Among 13 films that contain oxygen, one with a work function of 4.12 eV, within 0.10 eV, is to be found. Candidates are calculated one by one with PBEsol in the unnamed plane-wave code.

Before the search, we gather the mean nearest-neighbour distance of each candidate from earlier calculations into a table.

```
candidate          crystal structure                     film  mean nearest-neighbour distance (Å)
MgZnO2(100)                     Cmmm                    7.8 Å                               1.8945
Sr2AlO4(001)                  I4/mmm                    6.2 Å                               2.0940
Mo2O3(11-20)                    R-3c                    9.3 Å                               2.0052
V5Se2O8(100)                       –  11 Å, Se at the surface                               1.9121
TiNbO4(100)                    I-4m2                    5.9 Å                               1.8981
Sr2CrO4(001)                  I4/mmm                    6.3 Å                               2.1044
MgZnCuO3(11-20)                 P3m1                    9.6 Å                               1.8977
Zr13Hf2O10(10-11)                  –  12 Å, Hf at the surface                               2.1787
Rh2WO6(001)                 P4_2/mnm                    9.0 Å                               1.9090
VMnO4(100)                      Cmmm                    6.3 Å                               1.8020
Sr2VO4(001)                   I4/mmm                   18.8 Å                               2.0907
EuO(110)                   rock salt                    5.3 Å                               2.4112
CrCo2Pd3O6(010)                 C2/m                   12.8 Å                               1.9036
```

Earlier calculations on films that contain oxygen show that the work function mostly decreases as the mean nearest-neighbour distance increases. This rule, which we apply only to films that contain oxygen, guides the choice.

1. A calculation for Zr13Hf2O10(10-11) comes first and yields 3.09 eV.
2. Too low. We therefore choose Sr2VO4(001), whose mean nearest-neighbour distance is smaller (2.0907 Å), and find 1.84 eV.
3. Here the guide fails, since Sr2VO4(001) moved away from the target. The mean nearest-neighbour distance is only part of the story, so we keep searching. We are below the target, so we move to VMnO4(100), with a smaller mean nearest-neighbour distance of 1.8020 Å. Its result is 6.15 eV.
4. Drawing a straight line through the last two points, we expect the target near a mean nearest-neighbour distance of 1.9380 Å. The closest remaining candidate is V5Se2O8(100), at 1.9121 Å, which yields 5.12 eV.
5. A straight line through the last two results puts the target at a mean nearest-neighbour distance of about 2.0190 Å. Of the remaining crystals, Mo2O3(11-20) comes nearest (2.0052 Å), and it gives 4.18 eV.

That matches the target of 4.12 eV, and the search is complete.